For Sc2Ge2Te5 (P-3m1), we searched for the strain along [1-100] under uniaxial stress that brings the minimum direct gap to 0.94 eV, allowing a deviation of 0.01 eV, using GLLB-SC as implemented in GPAW. We used structures that had previously been relaxed with rev-vdW-DF2. Runs are available at -4.5, -3, -1.5 and 0 % and at no other settings.

At 0 %, the starting point, the result is 1.20 eV. Because the first run was already at a limit of the range and came out too high, the remaining choices all fall on one side. −3 % was next in line and produced 1.04 eV. The linear estimate based on the last two runs is about −4.9 %. Running at −4.5 %, the nearest setting on offer, gives 0.94 eV. This is within the tolerance of the target value, so the search ends here after three runs.